**Crystals of three elements screened for a target transverse speed of sound**

Which of 12 crystals of three elements has a transverse speed of sound of 2.775 km/s, within 0.100 km/s? To answer this, the transverse speed of sound is calculated with PET-MAD-S 1.6 in UPET for one candidate after another.

For each candidate, the volume per atom has been calculated before. These values are collected in the table below.

| candidate | structure | volume per atom (Å³) |
|---|---|---|
| KSn3P3 | Pnma | 29.3 |
| Lu4As3P | Pm-3m | 22.3 |
| Sc5GaN6 | P-6m2 | 13.0 |
| Pb2SeS | Fd-3m | 28.1 |
| PdPtSi2 | P2_1/m | 15.0 |
| In3Ag7Au2 | Amm2 | 18.9 |
| Hf2GaC | R-3m | 16.2 |
| W2MoSe9 | Cmmm | 31.5 |
| AlInS3 | R3c | 19.5 |
| Al5P4N | Imm2 | 18.1 |
| CdPdP4 | Pc | 18.3 |
| ZrWGe4 | P2 | 16.4 |

Among crystals of three elements, a larger volume per atom has mostly gone together with a lower transverse speed of sound in earlier results, and the search uses this to choose the next candidate.

A first calculation for Al5P4N gives a transverse speed of sound of 4.834 km/s.

This is too high, so the next candidate has a larger volume per atom: W2MoSe9, whose volume per atom is 31.5 Å³. It gives 2.137 km/s.

A straight line through the last two results puts the target at a volume per atom of about 28.3 Å³. Of the candidates left, Pb2SeS comes nearest, at 28.1 Å³, and it gives 1.780 km/s.

With Pb2SeS, the value moved away from the target despite the rule of thumb, so the volume per atom is not the whole story. The search carries on from here. Since the value is too low, the next choice is Lu4As3P, with a smaller volume per atom of 22.3 Å³. The result is 2.805 km/s.

This is the crystal the search was looking for.